**Finding a suitable minimum direct gap among crystals of three elements**

The question was which of 9 crystals of three elements would reach a minimum direct gap of 0.92 eV, to within 0.08 eV. To answer it, the minimum direct gap was calculated for one candidate after another with vdW-DF-cx, using SIESTA 5.4.2. All crystals had first been relaxed with rev-vdW-DF2, and these structures were then used for the calculations.

The mean atomic mass of each candidate was already known and is listed in the following table.

| candidate | mean atomic mass (u) |
|---|---|
| AlTlBr4 (C2/m) | 92 |
| Sn2SeS3 (P3m1) | 69 |
| GaInTe2 (P3m1) | 110 |
| Sc2Ge2Se5 (P-3m1) | 70 |
| Sc2Ge2S5 (P-3m1) | 44 |
| Sc2Ge2Te5 (P-3m1) | 97 |
| Ge2PBr (Pmn2_1) | 64 |
| ScBN2 (P3m1) | 21 |
| PbC2O4 (P-1) | 42 |

Among crystals of three elements, a higher mean atomic mass had mostly come with a smaller minimum direct gap in earlier results, so this trend was followed when picking candidates.

1. The first calculation was for ScBN2, and the result was 2.31 eV.
2. Since the result was above the target, I moved to a higher mean atomic mass and took Ge2PBr (64 u). This gave 1.17 eV.
3. A straight line through the last two results put the target at a mean atomic mass of about 73 u. Of the remaining candidates, Sc2Ge2Se5 came closest, with 70 u, and it gave 0.89 eV.

This identified the crystal that had been sought, so no more candidates were checked.